### Search for a specific effective electron mass among crystals of four elements

The question is which of 13 crystals of four elements has an effective electron mass of 0.12 mₑ, within 0.01 mₑ. The effective electron mass was calculated for one candidate at a time, with BLYP+D3 in SIESTA. The table below gives the band gap of the candidates, taken from earlier calculations.

```
candidate,structure,band gap (eV)
Al2GaAsP2,I-4m2,1.75
Mg2Zn2SeS3,P3m1,2.18
Al2GaInO6,R3,2.82
Cs3Sn2PbI9,P-3m1,0.80
Mg3ZnSO3,Amm2,1.14
Rb2Au2I3Cl3,Fmm2,0.34
Rb2K2Br2O,I4/mmm,0.92
AlInCu2Te4,I-4,0.52
Cs3SnPb2I9,P-3m1,1.09
Cd12TeSeS10,P1,0.87
NaLaMg4Bi4,P2/m,0.56
Al2GaSb2As,I-4m2,0.32
NaLaMg4P4,P2/m,1.04
```

For crystals of four elements, previous results indicate that the band gap and the effective electron mass tend to rise together: where the band gap is larger, the effective electron mass is mostly larger as well. This informs the order of candidates.

For the first candidate, Al2GaSb2As, the effective electron mass comes out as 0.03 mₑ. Too low, so Cd12TeSeS10 was next, as its band gap of 0.87 eV is larger. The result was 0.11 mₑ. That matches the target of 0.12 mₑ, so this crystal is the one looked for.